Here we have 9 crystals that contain gallium. We want one whose minimum direct gap is 0.699 eV, give or take 0.050 eV. The runs use r2SCAN+rVV10 in VASP, one candidate at a time. We did not relax the structures again. They had been relaxed with HSE06 before.

For each candidate we already know the mean atomic mass:

| candidate | mean atomic mass (u) |
|---|---|
| Sc3Al4GaN8 (Cm) | 26.54 |
| Ga2S3 (Cc) | 47.13 |
| Ga3PN2 (Cmc2_1) | 44.69 |
| AgGaS2 (I-42d) | 60.43 |
| Ga3AsN2 (Cmc2_1) | 52.02 |
| LaGaAu2O4 (C2/m) | 83.32 |
| Ga3SbN2 (Cmc2_1) | 59.82 |
| GaAgTe2 (I-42d) | 108.20 |
| AlGaTeS2 (Pmm2) | 57.69 |

We choose the next candidate with a rule from earlier results. For crystals that contain gallium, the minimum direct gap is mostly smaller when the mean atomic mass is higher.

The search begins with AgGaS2, which gives 1.485 eV.

Too high. We need a higher mean atomic mass, so we take LaGaAu2O4 (83.32 u). It gives 1.425 eV.

This is too high. So we pick a crystal with a higher mean atomic mass: GaAgTe2, with 108.20 u. It gives 0.703 eV.

The result is close enough to 0.699 eV, and the search stops here.